## Finding the thickness of a film with (11-20) faces that gives LiAlS2 (P3m1) the required minimum direct gap

The question is at which thickness of a film with (11-20) faces the minimum direct gap of LiAlS2 (P3m1) reaches 4.092 eV, within 0.030 eV. We answer it with HSE06@PBE calculations in GPAW. Before these calculations, all structures had been relaxed with PBEsol. Keep in mind that the calculations are available at 5.6, 7.5, 9.4 and 11.3 Å and at no other settings.

The first run, at 9.4 Å, gives 3.621 eV. Since the value is too low and one run says nothing about direction, we add a run at 11.3 Å, which yields 3.533 eV. That moved away from the target. We switch to the other side and run at 7.5 Å, which gives 3.850 eV. Since the last step moved toward the target without reaching it, we go further, to 5.6 Å, and obtain 4.087 eV. That meets the target within the tolerance, which ends the search after four runs.

The table below lists all runs described above, in the order in which they were made.

| thickness (Å) | minimum direct gap (eV) |
|---|---|
| 9.4 | 3.621 |
| 11.3 | 3.533 |
| 7.5 | 3.850 |
| 5.6 | 4.087 |